**Which of the crystals that contain zirconium has the wanted elastic constant C11?**

Among 9 crystals that contain zirconium, we want one whose elastic constant C11 is 210 GPa, within 10 GPa. The elastic constant C11 comes from PET-MAD-S 1.6 calculations in UPET, one crystal at a time. Here is the mean nearest-neighbour distance for each candidate, taken from earlier calculations.

```
candidate           mean nearest-neighbour distance (Å)
Zr2TaNbN4 (P-6m2)                                 2.230
Zr2Ta (P3m1)                                      2.912
ZrGa2Cu (P4/nmm)                                  2.660
ZrZn2AuPd4 (R-3m)                                 2.696
ZrNb4C2N3 (R3m)                                   2.221
Zr2CuAuSi4 (P-4m2)                                2.616
ZrZn3 (Fm-3m)                                     2.748
ZrHfTiN3 (P3m1)                                   2.205
MgZr2Ti (P4/mmm)                                  3.046
```

For crystals that contain zirconium, earlier results show that a larger mean nearest-neighbour distance mostly goes with a lower elastic constant C11. We use this to pick the next candidate.

1. The search begins with Zr2TaNbN4, which gives 483 GPa.
2. The value is above the target. So the next crystal should have a larger mean nearest-neighbour distance. Zr2Ta has 2.912 Å, and it gives 156 GPa.
3. We draw a straight line through the last two results. It points to a mean nearest-neighbour distance of about 2.799 Å. The closest remaining crystal is ZrZn3 (2.748 Å). Its result is 123 GPa.
4. For ZrZn3, the value went the wrong way. The rule of thumb does not hold here. The mean nearest-neighbour distance is not the only factor. The search goes on. To bring the value up, we move to Zr2CuAuSi4, which has a smaller mean nearest-neighbour distance (2.616 Å). Its result is 213 GPa.

This matches the target of 210 GPa. The search ends here.